We search 9 crystals that contain oxygen for one with a Debye temperature of 108.3 K, within 20.0 K. Each candidate is calculated separately with PW91 in GPAW. Here is the volume per atom of each candidate, taken from earlier calculations.

```
candidate                  volume per atom (Å³)
HgO (wurtzite)                             18.5
HgO (zinc blende)                          18.6
MgZnO2 (P4/mmm)                             9.8
BaSnO3 (cubic perovskite)                  14.5
CaSnO3 (cubic perovskite)                  13.3
MgO (rock salt)                             9.6
ZnO (zinc blende)                          12.2
BaCaSn2O6 (Fm-3m)                          13.9
CdO (zinc blende)                          16.8
```

Earlier results for crystals that contain oxygen show that a larger volume per atom mostly goes with a lower Debye temperature. This guides the choice.

The first candidate is CaSnO3. Its Debye temperature comes out as 565.9 K.

This is too high, so we pick a crystal with a larger volume per atom: HgO (zinc blende), at 18.6 Å³. It gives 99.3 K.

This is the crystal we wanted. We stop here.